The uniaxial stress of Ir3Ge7 (Im-3m) should come to -1.315 GPa, within 0.200 GPa. I searched for the strain along [001] under uniaxial stress that does this, using r2SCAN in VASP 6.6.1. We can only run it at -1, -0.5, +0.5 and +1 %.

At -1 %, the result was -2.497 GPa. The value so far is too low. We know that more stretching needs more tensile stress. So I tried -0.5 % next. It gives -1.213 GPa. This lies within the tolerance of the target. The search took two runs. Between the runs, an interpolation puts exactly -1.315 GPa near -0.540 %.